Using PET-OMat-S in UPET, we search for the biaxial strain in the (001) plane at which the density of InP (zinc blende) comes to 4.50 g/cm³, allowing a deviation of 0.01 g/cm³. The calculations cover only the settings -1, 0, +1 and +2 %.

We start the search at +1 %, which gives 4.54 g/cm³. So far the value is too high. Given that stretching a crystal usually lowers its density, the search turns to +2 %, where the calculation yields 4.50 g/cm³. The value falls within the tolerance, which concludes the search.